### Finding the biaxial strain in the (001) plane that gives BaTa2PbO6 (P4/mmm) a chosen strain normal to the plane

We want the biaxial strain in the (001) plane at which BaTa2PbO6 (P4/mmm) has a strain normal to the plane of -0.76 %, within 0.10 %. To find it, runs are made with PBEsol in VASP. Only the settings -2, -1, +1 and +2 % are available for calculation.

Starting at -1 %, we obtain 0.58 %. The current value is too high. It is known that a crystal that is stretched in a plane usually gets thinner across it, so the appropriate next step is +2 %, for which the value is -1.07 %. A straight line through the last two runs reaches the target at about +1.4 %. The nearest available setting is +1 %, which gives -0.55 %. No available setting meets the tolerance. The neighbouring settings +1 % and +2 % give results on either side of -0.76 %, and the closest is +1 %, at -0.55 %. Interpolating linearly between them, the target would be reached at roughly +1.4 %.